Adjustment of pressure to reach a target mean nearest-neighbour distance in Ni3Si (Cu3Au type)

The question considered here is the pressure at which Ni3Si (Cu3Au type) attains a mean nearest-neighbour distance of 2.4454 Å, with a tolerance of 0.0010 Å. Calculations with PBEsol, carried out in the unnamed code, are used to answer it. Calculations are available only at 0, 1.5, 3 and 6 GPa.

Initially, a run is made at 0 GPa. It returns 2.4474 Å.

Pressure usually brings the atoms closer together, as is known. As the value so far is too high, the search continues with 3 GPa, which produces 2.4375 Å.

As the target falls between the values obtained at 0 GPa and 3 GPa, an intermediate run is made at 1.5 GPa. The result is 2.4423 Å.

The target of 2.4454 Å lies between the results for 0 GPa and 1.5 GPa, which are neighbouring settings, but neither result is within the tolerance. The closer of the two is 0 GPa, with 2.4474 Å. Linear interpolation between the two results reaches the target at about 0.6 GPa.

The table below summarises every run described above, in the sequence in which it was performed.

| pressure (GPa) | mean nearest-neighbour distance (Å) |
|---|---|
| 0 | 2.4474 |
| 3 | 2.4375 |
| 1.5 | 2.4423 |